### Finding the share of N replaced by P at which YN (rock salt) reaches a target bulk modulus

Target: a bulk modulus of 95 GPa for YN (rock salt), with a tolerance of 3 GPa. We vary the share of N replaced by P and calculate each case with PBE in Quantum ESPRESSO. The settings we can actually compute are 0, 25, 50, 75 and 100 %, and no others.

We start at 0 % and get 159 GPa. The first run used an end of the available range and gave a value above the target. Only settings on one side remain, so 50 % is run next. It gives 105 GPa. That step went the right way but not far enough, so we go on to 75 %. It gives 94 GPa. That is within the tolerance, so the search stops here. Exactly 95 GPa lies, by interpolation, at about 72.7 %.

Here are all of those runs together, in the order we ran them.

| share replaced (%) | bulk modulus (GPa) |
|---|---|
| 0 | 159 |
| 50 | 105 |
| 75 | 94 |